The goal here is to find, among 8 crystals of space group C2 that contain sulfur, a crystal with a maximum zone-centre phonon frequency without LO shift of 249.4 cm⁻¹, within 30.0 cm⁻¹. Each candidate is calculated separately with PET-OMat-S+D3(BJ) in UPET. The volume per atom of each candidate is known from earlier calculations and is listed below.

<table>
<tr><th>candidate</th><th>volume per atom (Å³)</th></tr>
<tr><td>Cu4SiCS6</td><td>17.28</td></tr>
<tr><td>Hg6TeS5</td><td>27.33</td></tr>
<tr><td>Mg6TeS5</td><td>23.74</td></tr>
<tr><td>Li6HS2Br</td><td>16.34</td></tr>
<tr><td>Li4SiCS6</td><td>17.93</td></tr>
<tr><td>Na4SiCS6</td><td>20.97</td></tr>
<tr><td>Zn6TeS5</td><td>20.75</td></tr>
<tr><td>Ga2Cu2Se3S</td><td>20.82</td></tr>
</table>

For crystals of space group C2 that contain sulfur, a larger volume per atom has mostly gone together with a lower maximum zone-centre phonon frequency without LO shift in earlier results, and this helps us decide which candidate to try.

First, we calculate Ga2Cu2Se3S. The result is 325.8 cm⁻¹. That is too high. Moving to a larger volume per atom, we take Na4SiCS6, whose volume per atom is 20.97 Å³. Its result is 896.6 cm⁻¹. For Na4SiCS6, the value moved away from the target, contrary to the rule of thumb. This shows that the volume per atom does not decide everything, and we continue. Since the result is above the target, we look for a larger volume per atom. Hg6TeS5, at 27.33 Å³, gives 268.6 cm⁻¹. This crystal is the one we were looking for, so the search ends after three runs.